Here the transverse strain of HfSe2 (CdI2 type) should come out at -0.133 %, within 0.030 %. The unknown is the strain along [11-20] under uniaxial stress. We search for it with PBE+D3(BJ) runs in GPAW 26.7.0. Calculations can be run at -1.6, -0.8, +0.8 and +1.6 %, and at no other setting.

We start at -0.8 %. The result is 0.138 %. The current value is too high. It is known that a crystal that is stretched in one direction usually shrinks across it. This points towards +0.8 %, which gives -0.145 %. The result falls within the tolerance. No further runs are needed.